In this exercise we look among 11 zinc vacancies for one with a defect formation energy of 1.13 eV, within 0.10 eV. The defect formation energy is calculated for one candidate at a time with PET-OMat-S+D3(BJ) in UPET.

Earlier calculations already give the outward shift of the neighbours for each candidate, as listed in the following table.

| candidate | crystal structure | defect | mean outward shift of neighbours (Å) |
|---|---|---|---|
| Zn3Se2S | P3m1 | Zn vacancy (next to 1 S and 3 Se), cell of 23 atoms | -0.127 |
| Mg3Zn2CdO6 | P3m1 | Zn vacancy (site 2 of 2), cell of 35 atoms | 0.350 |
| MgZnCl4 | P2/m | Zn vacancy, cell of 23 atoms | 0.064 |
| ZnS | R3m | Zn vacancy (site 6 of 7), cell of 41 atoms | -0.100 |
| ZnTe | P6_3mc | Zn vacancy (site 2 of 2), cell of 31 atoms | -0.176 |
| Zn5CdS6 | P3m1 | Zn vacancy (site 3 of 5), cell of 47 atoms | -0.067 |
| Mg2ZnO3 | P-3m1 | Zn vacancy, +3% biaxial strain in the (0001) plane, cell of 23 atoms | 0.096 |
| ZnCdHgSe3 | Imm2 | Zn vacancy, cell of 29 atoms | -0.163 |
| MgZn4Cd3O8 | Cm | Zn vacancy (site 1 of 3), cell of 31 atoms | 0.205 |
| Zn6TeSeS4 | P3m1 | Zn vacancy (site 3 of 6), cell of 35 atoms | -0.091 |
| Mg3ZnO4 | C2/m | Zn vacancy, cell of 31 atoms | 0.102 |

Since earlier results for zinc vacancies show that those with a larger outward shift of the neighbours mostly have a higher defect formation energy, we let the outward shift of the neighbours guide our choice.

1. The first candidate is the Zn vacancy in Mg3Zn2CdO6, and the calculation gives 5.25 eV.
2. The result lies above the target. Following the rule of thumb, we pick a crystal whose outward shift of the neighbours is smaller, namely the Zn vacancy in Zn3Se2S (-0.127 Å), and obtain 3.25 eV.
3. Because the value is above the target, we look for a smaller outward shift of the neighbours and take the Zn vacancy in ZnTe (-0.176 Å). Its result is 1.17 eV.

This is the crystal we wanted, found after three runs.